For TaAl5 (R-3c), the strain along [0001] under uniaxial stress is sought at which the volume per atom equals 16.45 Å³, with a tolerance of 0.01 Å³. The values are obtained from calculations with PET-OMat-S in UPET 0.3.1. The set of permitted settings comprises 0, +0.75, +1.5 and +2.25 % and nothing beyond these.

At 0 %, the first run produces a value of 16.38 Å³. It is known that stretching a crystal usually gives it more volume. As the value at this stage is too low, the search proceeds to +0.75 %, which gives 16.41 Å³. According to a linear estimate from the last two runs, the target lies at about +1.75 %. The calculation is carried out at +1.5 %, the nearest available setting, and produces 16.45 Å³. This agrees with the target within the tolerance, so no further calculation is required.